The question: which of 10 germanium-doped crystals has a substitution energy of 4.196 eV, within 0.200 eV? The substitution energy is calculated with HSE06 in the unnamed plane-wave code, one candidate at a time. Previous calculations already give one property for each candidate. That property is the change in volume per atom. The table shows it.

```json
[
  {"candidate": "ZnCu2SiS4", "crystal structure": "Pmn2_1", "defect": "Ge-doped, cell of 32 atoms", "change in volume (%)": 0.8},
  {"candidate": "ZrZnN2", "crystal structure": "P3m1", "defect": "Ge-doped, cell of 36 atoms", "change in volume (%)": 3.2},
  {"candidate": "InBiO3", "crystal structure": "R3c", "defect": "Ge-doped, cell of 40 atoms", "change in volume (%)": 0.0},
  {"candidate": "Sr4SnO6", "crystal structure": "R-3c", "defect": "Ge-doped, cell of 44 atoms", "change in volume (%)": -1.5},
  {"candidate": "TaBiO4", "crystal structure": "P-1", "defect": "Ge-doped, cell of 24 atoms", "change in volume (%)": -0.5},
  {"candidate": "Al3Cu2", "crystal structure": "P-3m1", "defect": "Ge-doped, cell of 30 atoms", "change in volume (%)": 1.0},
  {"candidate": "GaTe", "crystal structure": "rock salt", "defect": "Ge-doped, cell of 54 atoms", "change in volume (%)": 0.2},
  {"candidate": "MgSe", "crystal structure": "zinc blende", "defect": "Ge-doped, cell of 54 atoms", "change in volume (%)": 0.7},
  {"candidate": "SiC", "crystal structure": "P3m1", "defect": "Ge-doped, cell of 70 atoms", "change in volume (%)": 2.3},
  {"candidate": "AuSnSb", "crystal structure": "P2_13", "defect": "Ge-doped, cell of 24 atoms", "change in volume (%)": -1.1}
]
```

For germanium-doped crystals, change in volume per atom and substitution energy tend to rise together. A larger change in volume per atom mostly means a higher substitution energy. This trend steers the search. Starting with Ge-doped ZnCu2SiS4, we obtain 0.967 eV. The result is too low. Ge-doped ZrZnN2 has a larger change in volume per atom, namely 3.2 %. It comes out at 4.266 eV. This is the crystal we were looking for. Its result matches the target, 4.196 eV.